The task was to find which of 15 crystals that contain hafnium had a band gap of 4.944 eV, within 0.200 eV. The band gap was calculated with RPBE in GPAW for one candidate at a time. Before these calculations, all structures had been relaxed with PBEsol. The known mean atomic mass of the candidates is listed in the next table.

| candidate | structure | mean atomic mass (u) |
|---|---|---|
| Hf3Si2GeN8 | Pm | 55.5 |
| Hf3Si3N8 | R3 | 52.3 |
| Ba2HfTiO6 | P4/mmm | 59.7 |
| ZrHf3O8 | P1 | 62.9 |
| BaHf2W2S6 | P4/mmm | 95.9 |
| HfTi2NbSi4 | Pmmm | 59.9 |
| HfIn2GeO7 | Cm | 53.9 |
| HfVMo2 | P2/m | 105.3 |
| ZrHfPb2O6 | Fm-3m | 78.0 |
| Hf2SiGeO8 | I-4 | 48.8 |
| HfMoAs4 | Cm | 95.7 |
| ZrHf3Se8 | P-42m | 104.9 |
| HfSiO4 | P2 | 45.1 |
| ZrHfN2 | P4/mmm | 74.4 |
| HfCu2P2 | P-3m1 | 73.5 |

Among crystals that contain hafnium, a higher mean atomic mass had mostly come with a smaller band gap in earlier results, so this trend was followed when picking candidates. The search began with Hf3Si2GeN8. Its band gap came out as 2.058 eV. Since the result was below the target, I moved to a lower mean atomic mass and took HfSiO4 (45.1 u). This gave 4.946 eV. This crystal was therefore the one sought, found after two runs.